## Selecting one of the films that contain oxygen by its band gap

Which of 10 films that contain oxygen has a band gap of 5.470 eV, within 0.200 eV? The band gap is calculated one candidate at a time with LDA in GPAW.

Earlier calculations provide the mean nearest-neighbour distance for all candidates. They are listed here.

| candidate | crystal structure | film | mean nearest-neighbour distance (Å) |
|---|---|---|---|
| SiGeN2O(010) | Cc | 11.2 Å | 1.686 |
| SiO2(110) | C222_1 | 4.3 Å | 1.627 |
| MgZnO2(001) | – | 8 Å, Zn at the surface | 2.081 |
| TiO(10-10) | P-62m | 11.4 Å | 1.988 |
| Ga2O3(0001) | R-3c | 6.7 Å | 1.881 |
| KScO2(11-20) | R-3m | 7.9 Å | 2.166 |
| ZrSiO4(110) | I4_1/amd | 4.6 Å | 1.722 |
| Hf3TiO8(010) | Immm | 10.0 Å | 1.944 |
| V2CO(11-20) | R-3m | 7.3 Å | 1.950 |
| HfTiO4(100) | I-4m2 | 3.9 Å | 1.879 |

Earlier data on films that contain oxygen show a trend. A larger mean nearest-neighbour distance mostly comes with a smaller band gap. The first candidate is TiO(10-10). Its band gap comes out at 0.000 eV. This is too low. A crystal with a smaller mean nearest-neighbour distance is next: SiO2(110), with 1.627 Å. It gives 5.545 eV. This crystal matches the target. No further candidates are needed.